# Worked solution: matching the mean nearest-neighbour distance of YAl2GaN4 (P-42m) by choice of shear strain between [110] and [001]

Here I determine the shear strain between [110] and [001] at which YAl2GaN4 (P-42m) reaches a mean nearest-neighbour distance of 1.9647 Å, within 0.0007 Å, by calculation with PBEsol in VASP 6.6.1. The settings available to me are 0, +1.8, +3.6 and +5.4 %, and nothing in between.

Starting at 0 %, I get 1.9700 Å. Starting from the extreme setting gave a value that is too high, so I move inward to +3.6 %. The result is 1.9629 Å.

The target lies between the results at 0 % and +3.6 %, so I try +1.8 %, which lies between them. It gives 1.9662 Å. No setting meets the tolerance. +1.8 % and +3.6 % are neighbours and bracket the target of 1.9647 Å, yet both miss it. I take +1.8 % as the closest, with 1.9662 Å, and note that linear interpolation puts the target at about +2.6 %.

I collect all of these runs in the following table, in the order in which I made them.

| strain (%) | mean nearest-neighbour distance (Å) |
|---|---|
| 0 | 1.9700 |
| 3.6 | 1.9629 |
| 1.8 | 1.9662 |